Finding the biaxial strain in the (110) plane that gives BaS (rock salt) a set volume per atom

We want to find the biaxial strain in the (110) plane at which the volume per atom of BaS (rock salt) reaches 32.33 Å³, within 0.06 Å³. We answer this with calculations using revTPSS in VASP. The runs are limited to -2.4, -1.6, -0.8 and 0 %.

At 0 %, the first run gives 33.12 Å³. It is known that stretching a crystal usually gives it more volume. The current value is too high, so the next setting was -0.8 %. This run gave 32.66 Å³. A linear estimate from the last two runs gives about -1.37 %. The closest setting we have is -1.6 %. The run there gives 32.33 Å³. So the target of 32.33 Å³ is met within the tolerance. It took three runs.